Using evGW0@r2SCAN in VASP, I vary the strain along [100] under uniaxial stress until the band gap of Ta2O5 (C2/c) is 4.774 eV to within 0.010 eV. The crystal structures had been relaxed with HSE06 before these calculations. My runs have to be done at one of 0, +0.75, +1.5 and +2.25 %.

First setting tried: 0 %. Result: 4.927 eV. My starting point was already at the end of the range, and the result there was too high. That leaves only one direction to go, so the next run was +0.75 %, which gave 4.854 eV. The last two runs, joined by a straight line, point to about +1.57 %. The closest I can take is +1.5 %, which gives 4.774 eV. Good enough: the result is within tolerance, and I made three runs in total.